At which strain along [100] under uniaxial stress does the volume per atom of Ga7AsP6 (Imm2) attain 20.99 Å³, within a tolerance of 0.02 Å³? This question is addressed by PBE calculations in VASP 6.6.1. Runs could be performed exclusively at -2, -1, 0, +1 and +2 %, and no intermediate settings were considered.

A first calculation is made at 0 %, giving 21.23 Å³.

The current value is too high. As stretching a crystal usually gives it more volume, the appropriate next setting is −2 %, for which the calculation returned 20.98 Å³.

With this result inside the tolerance, the search is complete after two runs in total.